Searching crystals that contain germanium for a given effective hole mass

We have 9 crystals that contain germanium and want the one whose effective hole mass is 1.97 mₑ, give or take 0.10 mₑ. Using PBEsol in SIESTA 5.4.2, we compute the effective hole mass candidate by candidate. The structures used here had already been relaxed with r2SCAN. From earlier calculations we already know the band gap of each candidate:

```
candidate	structure	band gap (eV)
Si4GeC5	P3m1	1.57
ZrGeO4	P2_1/c	2.40
NbAlSiGeO8	I-4m2	3.18
Si4Ge5Sn	I-4	0.58
SiGePbO6	P2	1.62
Zn2Ge2SbAsP2	P1	0.50
LuNbSiGeO8	I-4m2	2.81
Ti4NiPt3Ge4	R3m	0.81
HfGeO4	P2_1/c	2.48
```

Earlier results for crystals that contain germanium show that those with a larger band gap mostly have a larger effective hole mass. We use this to guide the choice.

We begin with Si4Ge5Sn, which gives 0.12 mₑ. Too low, so we move to a larger band gap and try Si4GeC5 (1.57 eV), which gives 0.57 mₑ. Since the result is below the target, we pick ZrGeO4, with a larger band gap of 2.40 eV. Result: 1.92 mₑ. Close enough to 1.97 mₑ. This crystal is the one we were after.